Matching a set formation energy within a group of crystals of four elements

The search looks among 13 crystals of four elements for one with a formation energy of -0.513 eV/atom, within 0.080 eV/atom. Each candidate is calculated in turn with PBEsol in SIESTA.

The volume per atom of every candidate is known from earlier calculations. It is listed in the following table.

```
candidate,structure,volume per atom (Å³)
Ba2YNbO6,Fm-3m,14.90
LiAlPbBi2,Pmmm,31.44
Cd2SnPb2Te5,R3m,30.53
AlGaIn2O6,Cm,12.25
Ca6SiGeO2,P4/mmm,20.41
NaSnBr2F,P4/mmm,30.49
LuScPCl,R3m,19.73
TaNi2PtSi4,Pm,13.96
KYPdO3,Imm2,13.71
SnPb4TeS4,Cm,27.18
Ga2In2SbAs3,Pm,27.27
CdHg4Te4Se,I-4,32.60
YScInN3,I4mm,12.90
```

For crystals of four elements, earlier results link a larger volume per atom with a higher formation energy in most cases. The choice of the next candidate followed this rule. The first calculation, for LuScPCl, gives -1.578 eV/atom. This is too low. A crystal with a larger volume per atom is next. This is Ga2In2SbAs3, with a volume per atom of 27.27 Å³. It gives -0.192 eV/atom. A straight line through the last two results puts the target at a volume per atom of about 25.52 Å³. Of the remaining candidates, SnPb4TeS4 comes nearest, with 27.18 Å³. It gives -0.561 eV/atom. This crystal is therefore the one sought.